**Finding a crystal with a target longitudinal speed of sound among crystals that contain sulfur**

Among 11 crystals that contain sulfur, we look for one whose longitudinal speed of sound comes to 3.745 km/s, with a tolerance of 0.100 km/s. We compute the longitudinal speed of sound candidate by candidate, using SevenNet-0 in SevenNet. We already know the mean atomic mass of all candidates, as the following table shows.

| candidate | mean atomic mass (u) |
|---|---|
| BeCu3S4 (P-43m) | 41.0 |
| Ce2ZrS6 (P-3m1) | 62.6 |
| Zn2Cd2SeS3 (P3m1) | 66.3 |
| Li2Ga2TeS3 (C2) | 47.1 |
| PdSeS (P2_13) | 72.5 |
| Cr2NiS4 (spinel) | 41.6 |
| TiCdSO2 (P4/mmm) | 44.9 |
| MgS (wurtzite) | 28.2 |
| AlGaTeSeS (Cc) | 67.1 |
| BaTiSO2 (Pm) | 49.9 |
| BaSO4 (Cmcm) | 38.9 |

Earlier results for crystals that contain sulfur show that those with a higher mean atomic mass mostly have a lower longitudinal speed of sound. I use this to guide the choice.

We begin the search with Ce2ZrS6. Its longitudinal speed of sound comes out as 4.802 km/s. To bring the result down, we look for a crystal with a higher mean atomic mass. PdSeS, at 72.5 u, gives 3.738 km/s. This matches 3.745 km/s within the tolerance, so the search ends here after two runs.